## Searching among crystals that contain zinc for a crystal with a chosen band gap

Among 11 crystals that contain zinc, the aim is to find a crystal with a band gap of 1.7 eV, within 0.1 eV. Each candidate is calculated in turn, using rSCAN in VASP. The structures used here were relaxed beforehand with PBE, a separate method from the one used for the properties.

Each candidate's mean atomic mass is already known and serves as a guide. The values are listed below.

| candidate | mean atomic mass (u) |
|---|---|
| Li2Zn2AgAu (P-6m2) | 75 |
| ZnPbTe2 (R-3m) | 132 |
| ZnTlAg6 (P4/mmm) | 115 |
| ZnSiN2 (Pna2_1) | 30 |
| Mg5ZnO6 (C2/m) | 24 |
| MgZn5Se6 (Cm) | 69 |
| Cs3K3ZnSe4 (P6_3mc) | 82 |
| MgZn4O5 (R3m) | 37 |
| ZnGeAsP (R3m) | 61 |
| ZnCdSiGeO6 (R3) | 37 |
| MgZnIn4O8 (F-43m) | 48 |

The choice is guided by earlier results for crystals that contain zinc, where the band gap is mostly smaller when the mean atomic mass is higher. For Mg5ZnO6, the first crystal calculated, the band gap is 4.2 eV. Since the result lies above the target, a crystal with a higher mean atomic mass is taken next: Cs3K3ZnSe4, at 82 u, which gives 2.0 eV. This is too high, so the next candidate should have a higher mean atomic mass. The choice is ZnTlAg6, whose mean atomic mass is 115 u, and it gives 0.0 eV. The search finishes without success after three runs. The computed values, read together with the selection rule, narrow the expected mean atomic mass to the range from 82 u to 115 u, and no candidate that has not yet been run lies within it. The closest of the completed calculations was for Cs3K3ZnSe4, which gave 2.0 eV.